**The mean nearest-neighbour distance of BaZr2PbO6 (Pmm2) as a function of strain along [010] under uniaxial stress**

The target is a mean nearest-neighbour distance of 2.1840 Å for BaZr2PbO6 (Pmm2), within 0.0005 Å. We calculate with PBEsol in Quantum ESPRESSO 7.5 to locate the strain along [010] under uniaxial stress that gives it. Runs are available at -1, -0.5, 0, +0.5 and +1 % and at no other setting.

Our first run uses −0.5 % and returns 2.1771 Å. The value so far is too low. Since stretching a crystal usually moves its atoms apart, the search moves to 0 %, which gives 2.1796 Å. From the last two runs, a linear estimate puts the target at about +0.88 %. The run at +1 %, the nearest available setting, returns 2.1841 Å. This is within the tolerance, so the search ends.